Among 12 films with (10-10) faces, a crystal with an ionisation energy of 4.45 eV ± 0.20 eV is sought. Candidates are calculated one after another using GPAW at the PW91 level. Prior to these calculations, the structures had been relaxed using PBEsol. For each candidate, the band gap has been obtained in earlier calculations. These values are listed here.

| candidate | crystal structure | film | band gap (eV) |
|---|---|---|---|
| Al5GaN6(10-10) | P31m | 14.1 Å | 3.007 |
| AlIn5N6(10-10) | P31m | 5.2 Å | 0.319 |
| GaSb(10-10) | wurtzite | 14.9 Å | 0.431 |
| SiO2(10-10) | P3_121 | 5.7 Å | 3.525 |
| Al2Ga3InSb6(10-10) | P31m | 6.6 Å | 0.551 |
| NaSrAs(10-10) | P-62m | 6.7 Å | 0.303 |
| Ga5InN6(10-10) | P31m | 14.6 Å | 1.566 |
| InSb(10-10) | wurtzite | 12.0 Å | 0.641 |
| BeO(10-10) | wurtzite | 11.7 Å | 5.689 |
| MgO(10-10) | wurtzite | 14.3 Å | 2.955 |
| LuF3(10-10) | P-3m1 | 16.5 Å | 6.560 |
| ZnO(10-10) | wurtzite | 11.2 Å | 0.950 |

Among films with (10-10) faces, a larger band gap has mostly been found together with a higher ionisation energy in earlier results, and the search is guided accordingly.

1. The search begins with MgO(10-10), giving 5.47 eV.
2. To bring the value down, the search moved to a smaller band gap: ZnO(10-10), with 0.950 eV, gave 5.94 eV.
3. Against the expected trend, ZnO(10-10) moved the value further from the target. Factors other than the band gap therefore play a part, and the search goes on. As the last result is too high, NaSrAs(10-10), with a smaller band gap (0.303 eV), was calculated next and gave 2.95 eV.
4. A linear estimate from the last two points places the target near a band gap of 0.628 eV. The closest remaining candidate is InSb(10-10), at 0.641 eV, which yielded 4.42 eV.

This crystal reproduces 4.45 eV within the tolerance and is therefore the one that was looked for.